A target change in volume per atom among germanium-doped crystals that contain nitrogen

This search looks for a crystal with a change in volume per atom of 3.1 %, within 0.1 %, among 11 germanium-doped crystals that contain nitrogen. The change in volume per atom is calculated with PET-OMat-S+D3(BJ) in UPET 0.3.1, one candidate at a time. Each candidate has a distance to the site's neighbours from earlier calculations. These values are collected in the following table.

```
candidate  crystal structure                      defect  mean distance to neighbours (Å)
AlGaPN                  P3m1  Ge-doped, cell of 32 atoms                           2.1648
Al5GaN6                   R3  Ge-doped, cell of 48 atoms                           1.8868
Si2N2O                Cmc2_1  Ge-doped, cell of 40 atoms                           2.2727
TaNO                  P2_1/c  Ge-doped, cell of 24 atoms                           2.3100
Si3N4                  I-43d  Ge-doped, cell of 28 atoms                           1.8447
Sc3AlN4                 R-3m  Ge-doped, cell of 32 atoms                           2.1055
AlN                 P6_3/mmc  Ge-doped, cell of 32 atoms                           1.9722
AlGaIn2N4               P3m1  Ge-doped, cell of 48 atoms                           1.8922
AlIn2N3                 P3m1  Ge-doped, cell of 24 atoms                           1.9937
YSc3InN5                I4mm  Ge-doped, cell of 50 atoms                           2.5306
Mg2SiSnN4                I-4  Ge-doped, cell of 32 atoms                           1.8733
```

The choice of candidates is guided by earlier results for germanium-doped crystals that contain nitrogen. In these, the change in volume per atom is mostly larger when the distance to the site's neighbours is larger.

1. Ge-doped Si3N4 is calculated first. It gives 1.5 %.
2. Since the value is too low, the next crystal needs a larger distance to the site's neighbours. Ge-doped AlIn2N3 has a distance to the site's neighbours of 1.9937 Å. Its calculated value is 1.0 %.
3. The rule of thumb fails for Ge-doped AlIn2N3, whose result moved away from the target. This shows that the distance to the site's neighbours does not explain everything. The search proceeds. Since the value is too low, the next crystal needs a larger distance to the site's neighbours. Ge-doped Si2N2O has a distance to the site's neighbours of 2.2727 Å. Its calculated value is 1.8 %.
4. The result lies below the target. The search moves to a larger distance to the site's neighbours. The next candidate is Ge-doped YSc3InN5, with 2.5306 Å. It yields 3.1 %.

The target of 3.1 % is met by this crystal. The search stops after four runs.